This section determines the pressure for which Si3GeSnC3 (P3m1) attains a mean nearest-neighbour distance of 1.9903 Å, to within 0.0006 Å, using GFN1-xTB calculations in tblite. For this question, the available settings are 0, 1.5, 3, 4.5 and 6 GPa. Runs at any setting in between cannot be made.

As a starting point, a run at 0 GPa yields 2.0018 Å. Pressure usually brings the atoms closer together, as is known from physics. With the current value too high, this fixes the side on which the next setting lies, and 1.5 GPa was therefore run. Its result was 1.9975 Å. Drawing a straight line through the last two runs places the target near 4.0 GPa. The closest setting that can be used is 4.5 GPa, and there the result is 1.9906 Å. This result lies close enough to the target, so no further runs are needed.